### Matching a target uniaxial stress in AlNi (CsCl type) by varying the strain along [111] under uniaxial stress

The target is a uniaxial stress of 4.135 GPa for AlNi (CsCl type), to within 0.500 GPa. Runs with EAM in LAMMPS at different values of the strain along [111] under uniaxial stress are used to locate it. Only the settings -2, -1, +1 and +2 % were available for the runs.

Starting at +1 %, we obtain 2.756 GPa.

Because more stretching needs more tensile stress, a result that is too low tells us which side of the range to try next. We therefore choose +2 % and obtain 5.264 GPa. Between +1 % and +2 % the result passes the target of 4.135 GPa, but neither of these neighbouring settings lands within the tolerance. The best available result is 5.264 GPa, from +2 %. Linear interpolation places the target at roughly +1.5 %.